This section asks which of 10 crystals of space group C2/c reaches a band gap of 1.708 eV, to within 0.200 eV. Candidates are calculated one by one with optB88-vdW in SIESTA 5.4.2.

The candidates are listed below together with their volume per atom. Each value is taken from earlier calculations.

| candidate | volume per atom (Å³) |
|---|---|
| SbS2 | 24.430 |
| RhRu2 | 13.965 |
| MgGeO3 | 12.291 |
| MgTiO3 | 12.693 |
| IrRu2 | 14.097 |
| MgSiO3 | 11.015 |
| LaNbO4 | 14.131 |
| SbO2 | 13.279 |
| BaN2 | 18.479 |
| TiGa2O5 | 10.548 |

Earlier results for crystals of space group C2/c point to a relation between volume per atom and band gap. A larger volume per atom mostly comes with a smaller band gap. The search is guided by this relation. The first calculation is for RhRu2. It yields a band gap of 0.000 eV. Being below the target, this calls for a candidate with a smaller volume per atom. TiGa2O5, at 10.548 Å³, gives 2.244 eV. A straight line through the last two results puts the target at a volume per atom of about 11.364 Å³. Of the crystals left, MgSiO3 comes nearest (11.015 Å³) and gives 4.576 eV. Contrary to expectation, MgSiO3 lies further from the target. This shows that the volume per atom alone does not decide the outcome. Since the result lies above the target, a crystal with a larger volume per atom is taken next: SbO2, at 13.279 Å³, which gives 1.803 eV. This value is within the tolerance. The search thus ends after four runs with this crystal.